**Search across point defects in crystals that contain sulfur for a given change in volume per atom**

The aim is to find, among 10 point defects in crystals that contain sulfur, one with a change in volume per atom of 4.14 % within 0.20 %. Candidates are calculated one by one using PBE in VASP 6.6.1. Each candidate's distance to the site's neighbours has already been calculated. The values are summarised in the table below.

| candidate | crystal structure | defect | mean distance to neighbours (Å) |
|---|---|---|---|
| ScAlGaInS6 | R3 | Zn-doped, cell of 40 atoms | 2.5210 |
| In2SeS2 | C2 | 12.5% Br | 3.0236 |
| CdPb3S4 | Pmmm | 16.7% Sb | 2.8131 |
| Zn5HgTeS5 | P3m1 | Li-doped, cell of 36 atoms | 2.4275 |
| La2PbS4 | I-42d | Al-doped, cell of 28 atoms | 2.9795 |
| Zn2CdS3 | R3 | P-doped, cell of 24 atoms | 2.3920 |
| CdS | NiAs type | Cl-doped, cell of 36 atoms | 2.9351 |
| In2S3 | R-3c | Pb-doped, cell of 30 atoms | 2.8267 |
| V2SiS2N2 | P-6m2 | O-doped, −2.4% biaxial strain in the (0001) plane, cell of 28 atoms | 1.7398 |
| Li2Mg3As2S | P4/mmm | I-doped, cell of 32 atoms | 2.9117 |

Among point defects in crystals that contain sulfur, a larger distance to the site's neighbours has mostly gone with a larger change in volume per atom in earlier results. The search uses this to decide which candidate to try. The search starts with Zn-doped ScAlGaInS6. Its change in volume per atom comes out at 0.13 %. As the value falls short of the target, a crystal with a larger distance to the site's neighbours is chosen next. This is In2SeS2 with 12.5% Br, at 3.0236 Å, and the result is 4.27 %. As this falls within the tolerance, the search ends with this crystal after two runs.